The question is at which biaxial strain in the (0001) plane the density of WSeS (R3m) reaches 8.942 g/cm³, within 0.010 g/cm³. It is answered by calculations with PBE+D3(BJ) in GPAW. At settings other than -0.75, 0, +0.75 and +1.5 %, no runs could be done.

The first run, at 0 %, gives 8.840 g/cm³.

It is known that stretching a crystal usually lowers its density. With the current value too low, the search therefore moves to -0.75 %, where the result is 8.938 g/cm³. The deviation from the target is now within the tolerance, and the search is concluded.